The task is to find the number of layers at which BN (P-6m2) has a band gap of 4.185 eV, to within 0.010 eV. The calculations use LDA in GPAW. The crystal structures were relaxed beforehand with rev-vdW-DF2, a different method from the one used for the values here. Keep in mind that runs exist only for 1, 2, 3 and 5 layers, so the answer must be one of these settings.

At 1 layer, the starting point, the result is 4.484 eV. The search began at one boundary of the settings, where the value proved too high. Moving to the only side left, it tries 3 layers and finds 4.280 eV.

The direction was right but the step too short. A run further on, at 5 layers, gives 4.191 eV. Since this lies within the tolerance, the search is finished.